The biaxial strain in the (001) plane at which IrO2 (rutile) reaches a chosen product of resistivity and mean free path

The question is which biaxial strain in the (001) plane gives IrO2 (rutile) a product of resistivity and mean free path of 12.112 ×10⁻¹⁶ Ω m², to within 0.008 ×10⁻¹⁶ Ω m², and it is answered by PBEsol calculations in the unnamed plane-wave code. Here the available settings are 0, +0.8, +1.6 and +2.4 %, and results exist for no others.

The search opens with a run at +2.4 %, which gives 12.126 ×10⁻¹⁶ Ω m². We started at one end of the available settings, and the value there is too high. Only the settings on the opposite side can help, so the next run uses +1.6 % and yields 12.107 ×10⁻¹⁶ Ω m². Since this lies within the tolerance of the target value, we stop here, having made two runs in total.